This section determines the biaxial strain in the (110) plane at which Sr2NbFeO6 (P4/mmm) attains a mean nearest-neighbour distance of 2.129 Å, within 0.002 Å, using r2SCAN calculations carried out in VASP 6.6.1. Calculations are available at 0, +1.5, +3 and +4.5 % and at no other settings.

The first run, at 0 %, gives 2.109 Å. The value so far is too low. Since stretching a crystal usually moves its atoms apart, the next setting is +1.5 %, which gives 2.119 Å.

Fitting a straight line to the last two runs gives an estimate of about +3.0 % for the target. With +3 % as the nearest available setting, the result is 2.130 Å. This lies within the tolerance of the target, and the search ends after three runs.